Among 10 crystals that contain lanthanum, one with a maximum zone-centre phonon frequency without LO shift of 691.40 cm⁻¹, within 20.00 cm⁻¹, was sought. Candidates were calculated one after another with PET-OMat-S+D3(BJ), using UPET 0.3.1.

Below, each candidate is listed with its mean nearest-neighbour distance, taken from earlier calculations.

<table>
<tr><th>candidate</th><th>structure</th><th>mean nearest-neighbour distance (Å)</th></tr>
<tr><td>LaAgSe2</td><td>P2_12_12_1</td><td>2.75</td></tr>
<tr><td>RbKLa2Se4</td><td>C2/m</td><td>3.10</td></tr>
<tr><td>LaTaO4</td><td>R-3m</td><td>2.13</td></tr>
<tr><td>LaAlS3</td><td>I-4m2</td><td>2.51</td></tr>
<tr><td>NaLaMg4Sb4</td><td>P2/m</td><td>2.91</td></tr>
<tr><td>LaAlTe3</td><td>I-4m2</td><td>2.84</td></tr>
<tr><td>Cs3La3Si2Br4</td><td>Cc</td><td>3.12</td></tr>
<tr><td>NaLaMgMoO6</td><td>F-43m</td><td>2.09</td></tr>
<tr><td>Cs3La3Si2Cl4</td><td>Cc</td><td>3.04</td></tr>
<tr><td>RbLaMgMoO6</td><td>F-43m</td><td>2.11</td></tr>
</table>

For crystals that contain lanthanum, earlier results indicated that the maximum zone-centre phonon frequency without LO shift was mostly lower where the mean nearest-neighbour distance was larger. This rule guided the search. The first candidate was NaLaMg4Sb4, whose maximum zone-centre phonon frequency without LO shift came out as 264.34 cm⁻¹. Since the value fell short of the target, the next candidate was LaTaO4, with a smaller mean nearest-neighbour distance of 2.13 Å. Its result was 698.05 cm⁻¹. The crystal therefore met the requirement, and the search stopped here.